A worked search: matching a target maximum atomic spin moment among crystals that contain palladium

We want to find, among 12 crystals that contain palladium, a crystal with a maximum atomic spin moment of 3.2 μB, allowing 0.1 μB either way. The maximum atomic spin moment is calculated for one candidate after another with LAK in VASP. The geometry of each crystal comes from an earlier relaxation with PBE, a separate method. Before we start, it helps to look at the density of states near the Fermi level of each candidate, which is known from earlier calculations.

```
candidate    structure  DOS within 0.2 eV of the Fermi level (states/eV per atom)
NiPd         CsCl type                                                      0.933
Fe3PdN           Pm-3m                                                      0.560
VPd3            I4/mmm                                                      0.778
MnPdAs           P-62m                                                      0.284
FePdPt            Imm2                                                      0.497
NiPd              R-3m                                                      0.364
MnPd3           I4/mmm                                                      0.602
Fe2Ni3Pd2Ru       Pmm2                                                      0.481
FeCoPd2           Pmm2                                                      0.602
Co2NiPd          P-6m2                                                      0.958
Fe2Ni2PdPt        P2/m                                                      0.686
NiPd           WC type                                                      1.021
```

For crystals that contain palladium, earlier results suggest that a higher density of states near the Fermi level usually goes with a smaller maximum atomic spin moment. This helps us decide which candidate to try.

To begin, we take MnPd3, which gives 4.2 μB. Too high. The next candidate should have a higher density of states near the Fermi level, so we take Fe2Ni2PdPt, at 0.686 states/eV per atom, and get 3.2 μB. This is within the tolerance of the target, so this crystal is the one we were looking for.